Tuning the Fermi velocity of WN (WC type) by biaxial strain in the (11-20) plane

This section locates, by revPBE calculations in Quantum ESPRESSO 7.5, the biaxial strain in the (11-20) plane for which the Fermi velocity of WN (WC type) equals 7.01 ×10⁵ m/s within 0.01 ×10⁵ m/s. Calculations are available only at -1.5, -1, -0.5 and 0 %.

Starting at 0 %, we obtain 6.87 ×10⁵ m/s.

Because the first run, at the end of the range, produced a value below the target, the search continued on the only side left. The run at -0.5 % gave 6.92 ×10⁵ m/s.

Drawing a straight line through the last two results gives about -1.40 % for the target. At -1.5 %, the nearest setting available, the result is 7.01 ×10⁵ m/s.

This value falls within the tolerance, and no further runs are needed.